I sought the pressure at which the lattice parameter b of W2MoO9 (Cmmm) comes to 12.634 Å with a tolerance of 0.010 Å, running PBE calculations in VASP at several settings. Calculations are available only at the following settings: 0, 2.5, 5, 7.5 and 10 GPa.

The run at 0 GPa, with which I began, gives 12.891 Å. The search has so far produced a value that is too high. As pressure usually shortens the lattice parameters, the setting to try next is 2.5 GPa. Its result is 12.823 Å. A linear estimate from the last two results places the target near 9.4 GPa. I therefore ran at 10 GPa, the closest setting available, which gives 12.635 Å. With this result inside the tolerance, no further runs are needed. The search took three runs.